**Searching among crystals with the fluorite structure for a target Debye temperature**

This part of the report searches 14 crystals with the fluorite structure for one with a Debye temperature of 178.8 K, within 20.0 K, and the Debye temperature of each candidate is calculated in turn with r2SCAN in the unnamed code.

The mean nearest-neighbour distance of each candidate is already known from earlier calculations and is listed in the table below.

```
candidate	mean nearest-neighbour distance (Å)
LuH2	2.1620
NbO2	2.1524
CdF2	2.3333
IrSn2	2.7576
YH2	2.2522
NiGe2	2.4595
PbF2	2.5637
ZnIn2	2.8323
LiGa2	2.5521
MoH2	1.9030
CoSi2	2.3014
PtSn2	2.8079
ScH2	2.0625
VO2	2.0399
```

Earlier results for crystals with the fluorite structure show that those with a larger mean nearest-neighbour distance mostly have a lower Debye temperature, and this trend was used to guide the choice of candidates.

Starting with YH2, the Debye temperature comes out as 529.3 K. Because the last result is too high, IrSn2 was taken next, as its mean nearest-neighbour distance of 2.7576 Å is larger, and the calculation gives 220.1 K. Drawing a straight line through the last two results, the target would be reached at a mean nearest-neighbour distance of about 2.8251 Å, so the nearest remaining candidate, ZnIn2 (2.8323 Å), was calculated next and gives 172.6 K. This is close enough to the target of 178.8 K, so this crystal is the one that was sought, found after three runs.